Which of the 13 crystals that contain silicon has a Debye temperature of 396 K, give or take 9 K? I checked one candidate at a time with MACE-MPA-0 calculations in MACE 0.3.16.

Here are the known values of the mean atomic mass for all the candidates.

\begin{tabular}{lrr}
\hline
candidate & structure & mean atomic mass (u) \\
\hline
Cd2SiGeO6 & R-3 & 42.2 \\
MnMo2Si & Heusler & 68.7 \\
SiGe11 & P3m1 & 68.9 \\
NbCrSiC & R3m & 46.2 \\
Ti4Si3Ge & Fmmm & 43.5 \\
CoNi4Si10 & C2/m & 38.3 \\
Hf2Co3Si3Ge & Amm2 & 76.7 \\
ZrIr2MoSi2 & Pmn2\_1 & 104.6 \\
VW2Si3Ge3 & Cm & 80.1 \\
HfTiSi4 & F222 & 56.4 \\
TaWSi2Ge2 & P4/mmm & 94.4 \\
Si7C5 & P3m1 & 21.4 \\
Ti4Ni3IrSi4 & Pm & 56.0 \\
\hline
\end{tabular}

Earlier results for crystals that contain silicon show that those with a higher mean atomic mass mostly have a lower Debye temperature, so I used that to guide the choice.

Starting with Si7C5, I got a Debye temperature of 801 K. The value was above the target. Going to a higher mean atomic mass meant TaWSi2Ge2, at 94.4 u, which gave 444 K. The last two results, joined by a straight line, point to a mean atomic mass of about 104.2 u. Among those left, ZrIr2MoSi2 is closest with 104.6 u. Its result was 392 K. That puts it within the tolerance, so I stopped the search with this crystal.